# Finding a crystal with a chosen defect formation energy among point defects in crystals that contain tellurium

Among 8 point defects in crystals that contain tellurium, one with a defect formation energy of 1.61 eV (tolerance 0.10 eV) is sought. Each candidate is calculated separately, LDA in the unnamed plane-wave code. Each candidate's maximum shift of a host atom is already known from earlier calculations, as listed below.

```
candidate     crystal structure                                                    defect  max. shift of a host atom (Å)
Zn2CdHg2Te5                  Cm         Hg-on-Zn antisite (site 2 of 2), cell of 30 atoms                          0.166
Mg3Cd5Te6Se2                R3m                Cd vacancy (site 5 of 5), cell of 47 atoms                          0.218
Zn3BeCd4Te8                  Pm         Zn-on-Cd antisite (site 2 of 4), cell of 32 atoms                          0.155
Cr2Te3                      R-3                         Te interstitial, cell of 31 atoms                          2.963
La7PdRuTe2                   Cm                La vacancy (site 7 of 7), cell of 32 atoms                          0.646
Cd7Te2S5                    R3m                 S vacancy (site 2 of 5), cell of 41 atoms                          0.988
Bi3Sb3Te5Se4                  –  Se-on-Te antisite (site 5 of 5), sheet, cell of 30 atoms                          0.049
ZnCd3Te4                  P-43m                       Cd-on-Zn antisite, cell of 32 atoms                          0.147
```

For point defects in crystals that contain tellurium, earlier results link maximum shift of a host atom and defect formation energy: where the maximum shift of a host atom is larger, the defect formation energy is mostly higher as well. This sets the order of the search.

The Cd vacancy in Mg3Cd5Te6Se2 is calculated first and gives 3.20 eV. Too high, so a crystal with a smaller maximum shift of a host atom is next: the Se-on-Te antisite in Bi3Sb3Te5Se4 (maximum shift of a host atom 0.049 Å). It gives -0.23 eV. Too low. The Hg-on-Zn antisite in Zn2CdHg2Te5, whose maximum shift of a host atom is 0.166 Å, is larger in maximum shift of a host atom and gives 0.52 eV. After three runs, no crystal was found. The search rule and the results point to a maximum shift of a host atom from 0.166 Å to 0.218 Å. No remaining candidate lies in that window. Closest so far: the Hg-on-Zn antisite in Zn2CdHg2Te5, with 0.52 eV.